Using VASP at the r2SCAN level, we looked for a crystal among 10 films with (11-20) faces whose surface energy is 0.88 J/m², within 0.05 J/m², one calculation at a time.

For each candidate, the mean nearest-neighbour distance from earlier calculations is as follows:

```json
[
  {"candidate": "Al2CO(11-20)", "crystal structure": "P-6m2", "film": "8.6 Å", "mean nearest-neighbour distance (Å)": 1.93},
  {"candidate": "TaN(11-20)", "crystal structure": "WC type", "film": "7.3 Å", "mean nearest-neighbour distance (Å)": 2.14},
  {"candidate": "MgZnO2(11-20)", "crystal structure": "P3m1", "film": "9.8 Å", "mean nearest-neighbour distance (Å)": 1.93},
  {"candidate": "Ge3Sn2C(11-20)", "crystal structure": "P3m1", "film": "3.9 Å", "mean nearest-neighbour distance (Å)": 2.23},
  {"candidate": "Ni2BiAs(11-20)", "crystal structure": "P-6m2", "film": "5.7 Å", "mean nearest-neighbour distance (Å)": 2.41},
  {"candidate": "AgAu(11-20)", "crystal structure": "WC type", "film": "5.7 Å", "mean nearest-neighbour distance (Å)": 2.75},
  {"candidate": "ZnHgS2(11-20)", "crystal structure": "R3m", "film": "5.9 Å", "mean nearest-neighbour distance (Å)": 2.33},
  {"candidate": "CdPbTeS(11-20)", "crystal structure": "R3m", "film": "6.3 Å", "mean nearest-neighbour distance (Å)": 2.68},
  {"candidate": "AlGaAsN(11-20)", "crystal structure": "R3m", "film": "3.6 Å", "mean nearest-neighbour distance (Å)": 1.96},
  {"candidate": "MgPbTeSe(11-20)", "crystal structure": "R3m", "film": "4.3 Å", "mean nearest-neighbour distance (Å)": 2.68}
]
```

For films with (11-20) faces, earlier results show that a larger mean nearest-neighbour distance mostly goes with a lower surface energy. The choice of candidate follows this.

First up is CdPbTeS(11-20): its surface energy comes out at 0.21 J/m². Since the value falls short, we chose Ni2BiAs(11-20), with a smaller mean nearest-neighbour distance of 2.41 Å, and obtained 0.91 J/m². This is the crystal sought, so the search ends here.